Calculations with PET-OMAD-S in UPET are used to find the strain along [110] under uniaxial stress at which the mean nearest-neighbour distance of Si (I4_1/amd) comes to 2.4826 Å, to within 0.0020 Å. Calculations are available only at -2.4, -1.2, 0, +1.2 and +2.4 %.

The first run, at 0 %, gives 2.4786 Å. Because stretching a crystal usually moves its atoms apart, a value that is too low points to +1.2 % as the next setting. This run gives 2.4881 Å. No available setting meets the target. The results for the adjacent settings 0 % and +1.2 % bracket 2.4826 Å, yet both fall outside the tolerance. The nearest result is that of 0 %, namely 2.4786 Å, and a straight line between the two results reaches the target at roughly +0.5 %.